Finding the biaxial strain in the (010) plane at which H4C9N2O (C2/m) reaches a given strain normal to the plane

For H4C9N2O (C2/m), the strain normal to the plane depends on the biaxial strain in the (010) plane. Using PET-OMat-S+D3(BJ) in UPET, we search for the biaxial strain in the (010) plane that gives 0.282 %, within 0.060 %. Consider only -2, -1, +1 and +2 %, since runs at any other setting are not possible here.

Start with -1 %. The result is 0.102 %. The current result is too low. It is known that a crystal that is stretched in a plane usually gets thinner across it. The search therefore moves to -2 %, which gives 0.404 %. No available setting meets the tolerance. The target 0.282 % falls between the results for -2 % and -1 %, which are adjacent settings. The closest result is 0.404 %, at -2 %. A straight line between the two results gives about -1.6 % for the target.